This search looks for the pressure that brings the lattice thermal conductivity at 300 K of CaSe (rock salt) to 27.09 W/(m K) within 0.60 W/(m K), using UPET 0.3.1 with PET-OMAD-S. The set of settings that can be run is fixed to 0, 2, 4 and 6 GPa.

At 0 GPa, the first calculation comes out at 14.66 W/(m K). With the first run at the end of the range already too low, every remaining candidate lies on one side. The workflow picks 4 GPa and obtains 22.42 W/(m K). A linear estimate from the last two runs suggests 6.4 GPa. The nearest setting on offer is 6 GPa, and it gives 26.86 W/(m K). This is within the tolerance of the target, so the search stops here.